Dependence of the band gap of Mo4SeS7 (Pm) on biaxial strain in the (001) plane

The question addressed is at which biaxial strain in the (001) plane the band gap of Mo4SeS7 (Pm) comes to 0.904 eV, within 0.008 eV. It is answered with PBE+D3(BJ) calculations in VASP 6.6.1. Calculations can be carried out at -4.5, -3, -1.5 and 0 % and at no other settings.

A first run is made at -1.5 % and gives 0.787 eV.

A second run at -3 % is needed, because the first value is too low and one run gives no direction. It yields 0.842 eV.

A linear estimate from the last two runs places the target at about -4.7 %. The run is made at -4.5 %, the nearest available setting, and gives 0.907 eV.

The tolerance is met, and the search is concluded after three runs.